## Screening crystals that contain gallium for a desired density of states near the Fermi level

The aim is to identify which of 11 crystals that contain gallium has a density of states near the Fermi level of 0.803 states/eV per atom, to within 0.020 states/eV per atom. The density of states near the Fermi level is calculated with PBE in GPAW 26.7.0, one candidate at a time.

Previous calculations have established the volume per atom of each candidate. The table below presents these values.

| candidate | volume per atom (Å³) |
|---|---|
| Ga4Ni (I4/mmm) | 17.51 |
| Ga2InBi2As (Cm) | 31.87 |
| La2GaCu (P4/mmm) | 25.80 |
| GaNi3Hg2 (P4/mmm) | 14.66 |
| BaSrGa4 (Pmmm) | 28.26 |
| GaBSbAs (P3m1) | 20.23 |
| GaNiPtRe (F-43m) | 14.33 |
| SrGaNi2Si (I4mm) | 17.88 |
| GaIn7 (Cmmm) | 26.08 |
| GaNi6Bi (Pmm2) | 12.75 |
| Sc2AlGa (Cmmm) | 19.16 |

In selecting candidates, use is made of the observation, based on earlier results for crystals that contain gallium, that a larger volume per atom is mostly associated with a lower density of states near the Fermi level.

Starting with SrGaNi2Si, the calculated density of states near the Fermi level is 0.614 states/eV per atom.

Since the result falls short of the target, the next candidate is chosen with a smaller volume per atom. This is GaNi6Bi, with a volume per atom of 12.75 Å³, and its calculation yields 0.798 states/eV per atom.

With this result, the crystal sought has been found, the target of 0.803 states/eV per atom having been met after two runs.